## Searching crystals that contain niobium for a wanted formation energy

The question is which of 10 crystals that contain niobium has a formation energy of -1.980 eV/atom, within 0.090 eV/atom. The formation energy is calculated with SevenNet-l3i5 in SevenNet, one candidate at a time. For each candidate, the mean nearest-neighbour distance is known from previous calculations:

\begin{tabular}{lrr}
\hline
candidate & structure & mean nearest-neighbour distance (Å) \\
\hline
LuNbO4 & Cmmm & 2.0399 \\
NaNbAl2O6 & P4mm & 1.9318 \\
NbAlCo2 & P4/mmm & 2.5160 \\
K2NbSbO6 & Amm2 & 2.1472 \\
TaNbN2 & Pmmn & 2.1695 \\
NbMnCo3Cu3 & P-4m2 & 2.5378 \\
Hf3Nb3Al2C4 & P3m1 & 2.3417 \\
NbAlO4 & P2\_12\_12 & 1.9441 \\
Nb6PbS16 & Amm2 & 2.4030 \\
Nb3VCN3 & P3m1 & 2.1914 \\
\hline
\end{tabular}

Among crystals that contain niobium, a larger mean nearest-neighbour distance has mostly gone with a higher formation energy in earlier results. That guided the choice here.

For Nb6PbS16, the first candidate, the result is -0.642 eV/atom. The value is too high, so a smaller mean nearest-neighbour distance is needed. K2NbSbO6, at 2.1472 Å, gives -1.986 eV/atom. This is the crystal I was looking for, so the search ends here.